## Setting the lattice parameter c of Ga3B2Sb2P3 (R3m) by varying the pressure

We look for the pressure that brings the lattice parameter c of Ga3B2Sb2P3 (R3m) to 47.575 Å, allowing a tolerance of 0.050 Å. The calculations use PBE in SIESTA. Since calculations could be done at 0, 2, 4 and 8 GPa only, the question must be answered among these values.

A first calculation at 0 GPa yields 47.870 Å.

Because pressure usually shortens the lattice parameters and the current value is too high, the search moves to 2 GPa. The result there is 47.580 Å.

That settles it: 2 GPa gives 47.580 Å, close enough to 47.575 Å.